For GaP (zinc blende), we want to find the pressure at which the minimum direct gap comes to 2.6 eV, within 0.1 eV. We answer this with calculations using MS2 in GPAW. We cannot choose any setting we like here. The only ones we can run are 0, 2, 4 and 8 GPa.

To start, we run the calculation at 0 GPa. It gives 2.3 eV. A value that is too low at an extreme setting narrows the search a good deal: only the settings on one side are left. Following this, we move on to 2 GPa. The calculation gives 2.4 eV.

The last step went the right way but not far enough, so the next run is at 4 GPa, further on. It gives 2.6 eV. Because this is within the tolerance, the search is finished after three runs.

The table below lists every run described above, in the order in which it was made.

```
pressure (GPa)  minimum direct gap (eV)
0                                   2.3
2                                   2.4
4                                   2.6
```